**Picking a crystal with a given cohesive energy from crystals that contain aluminium**

This search goes through 11 crystals that contain aluminium to find one with a cohesive energy of 1.8 eV/atom, within 0.1 eV/atom. The cohesive energy is calculated for one candidate at a time, using Hartree-Fock in VASP 6.6.1. The structures used here come from an earlier relaxation with r2SCAN. The table below gives the mean atomic mass of each candidate, which is known beforehand.

```
candidate    structure  mean atomic mass (u)
Al2O3             R-3c                 20.39
AlSb          P4_2/mnm                 74.37
AlP           wurtzite                 28.98
AlN                R3m                 20.49
AlN        zinc blende                 20.49
AlInSbAs          P3m1                 84.62
LiAlO2           I-42d                 16.48
AlAgSe2          P-4m2                 73.20
AlAgS2            P3m1                 49.74
AlCuO2            R-3m                 30.63
BeAl2SiP4        I-42m                 26.87
```

To choose among the candidates, we lean on earlier results for crystals that contain aluminium. In those, a higher mean atomic mass mostly came with a lower cohesive energy. First up is AlP, with a cohesive energy of 2.7 eV/atom. To bring the value down, we choose a crystal with a higher mean atomic mass, namely AlAgS2 (49.74 u). The result is 2.3 eV/atom. A linear estimate from the last two results points to a mean atomic mass of roughly 75.69 u. The closest remaining candidate is AlSb, at 74.37 u, which gives 1.8 eV/atom. So this crystal matches within the tolerance, and the search stops here.